A search over the strain along [11-20] under uniaxial stress for a target band gap in Ga2TeSe (P-6m2)

For Ga2TeSe (P-6m2), the task is to find the strain along [11-20] under uniaxial stress at which the band gap comes to 0.524 eV, give or take 0.010 eV. The runs were done with r2SCAN+rVV10 in VASP. The crystal structures themselves had been relaxed beforehand with a different method, PBE+D3(BJ). Keep in mind that we can only run the calculations at -2.4, -1.6, -0.8 and 0 %, so the answer has to be one of those settings.

The first run, at -1.6 %, gives 0.656 eV. That is too high, and one run alone does not tell which way to go, so the second run is at 0 %. It gives 0.523 eV.

That is within the tolerance, so the search stops here. Exactly 0.524 eV would lie at about -0.012 %, judging by interpolation between the runs.